### Searching crystals of three elements for a given mean nearest-neighbour distance

Among 10 crystals of three elements, which one has a mean nearest-neighbour distance of 3.186 Å to within 0.050 Å? I find out by calculating candidates one by one with PBE, in VASP 6.6.1.

Known beforehand is the mean atomic mass of each candidate. It is listed here.

| candidate | mean atomic mass (u) |
|---|---|
| BaZn2Si2 (Imm2) | 64.9 |
| PtOsO4 (Cmmm) | 74.9 |
| Na3TlTe3 (Pm-3m) | 93.7 |
| VFeO4 (I-4m2) | 28.5 |
| Ta2RuRe (Heusler) | 162.3 |
| V6CoNi (Pm-3) | 52.9 |
| NaFeF3 (Cmcm) | 27.2 |
| KHgSb (P-6m2) | 120.5 |
| CoRu2W (P4/mmm) | 111.2 |
| CoCu2Ag3 (P4mm) | 84.9 |

In earlier results for crystals of three elements, crystals with a higher mean atomic mass mostly had a larger mean nearest-neighbour distance. I rely on this when picking the next candidate. Beginning with NaFeF3, I get 2.139 Å. Since the result lies below the target, I choose a candidate with a higher mean atomic mass. It is KHgSb (120.5 u), and the result is 3.178 Å. The search is complete after two runs, since this is the crystal sought.